## Finding a crystal with a chosen band gap among films that contain gallium

We search 12 films that contain gallium for a band gap of 1.943 eV. The tolerance is 0.090 eV. Candidates are calculated one at a time with r2SCAN in VASP. Earlier calculations give the mean nearest-neighbour distance of each candidate. The table lists these values.

\begin{tabular}{lrrr}
\hline
candidate & crystal structure & film & mean nearest-neighbour distance (Å) \\
\hline
MgSc2Ga2(100) & P4/mbm & 7.2 Å & 2.765 \\
Al4GaAsP4(010) & Cm & 3.9 Å & 2.293 \\
Ga3InAs2P2(010) & Cm & 4.0 Å & 2.349 \\
AlGa2InP4(010) & Cm & 9.8 Å & 2.358 \\
Al2GaSb3(010) & Imm2 & 6.5 Å & 2.666 \\
Ga2InAsP2(010) & Cm & 6.0 Å & 2.386 \\
Ti3Al2Ga(100) & C2/m & 4.2 Å & 2.761 \\
Ga2InSb3(100) & I-4m2 & 6.6 Å & 2.697 \\
Ga4InP5(010) & Cm & 3.9 Å & 2.303 \\
Ga3Sb2As(100) & I-4m2 & 4.2 Å & 2.513 \\
AlGaInP3(010) & Cm & 3.9 Å & 2.321 \\
Li2GaAu(110) & F-43m & 8.7 Å & 2.596 \\
\hline
\end{tabular}

The trend holds within films that contain gallium. Earlier results link a larger mean nearest-neighbour distance to a smaller band gap in most cases. So the mean nearest-neighbour distance guides the choice.

1. The first candidate is Al2GaSb3(010). Its band gap comes out as 0.282 eV.
2. Too low. The next choice is Ga3InAs2P2(010), whose mean nearest-neighbour distance is smaller, at 2.349 Å. Its result is 2.014 eV.

This is the crystal we wanted. No further candidates are needed.